Find the isotropic strain at which BN (zinc blende) has a width of the top valence band of 6.13 eV, within 0.02 eV. The runs use PBE in the unnamed plane-wave code. The search is restricted to -0.5, 0, +1 and +1.5 %, since no other settings can be run.

At 0 %, the first run gives 6.45 eV. Too high. A single run does not tell the direction, so we try +1 % as well and get 6.24 eV. A straight line through the last two runs reaches the target at about +1.52 %. The nearest available setting is +1.5 %, which gives 6.14 eV. Close enough to 6.13 eV, within the tolerance. Done.